Which of 13 crystals of space group Fmm2 has an electronic permittivity of 3.524, within 0.200? We calculate the electronic permittivity with PBEsol in VASP 6.6.1, one candidate at a time. Earlier calculations give the band gap of each candidate. Here they are.

| candidate | band gap (eV) |
|---|---|
| Na4Mg2SeS3 | 2.6 |
| CsRbPt3S4 | 1.5 |
| Si3SnO8 | 3.5 |
| Cs2TeBr3Cl3 | 2.1 |
| Na4Mg2Se3S | 2.3 |
| Mg2Cd2Te3Se | 1.3 |
| MgZnO2 | 1.7 |
| ZrSi3O8 | 4.9 |
| HfSi3O8 | 4.9 |
| Al2In2AsP3 | 1.3 |
| Cs2TeI3Cl3 | 1.6 |
| Cs2PtCl3F3 | 2.0 |
| Cs2SnBr3Cl3 | 1.6 |

Among crystals of space group Fmm2, a larger band gap mostly goes with a lower electronic permittivity, according to earlier results. That helps us pick the next candidate. We start with Na4Mg2Se3S. The result is 3.842. The result is too high. We move to a larger band gap and take Na4Mg2SeS3 (2.6 eV). It gives 3.609. This is the crystal we were looking for.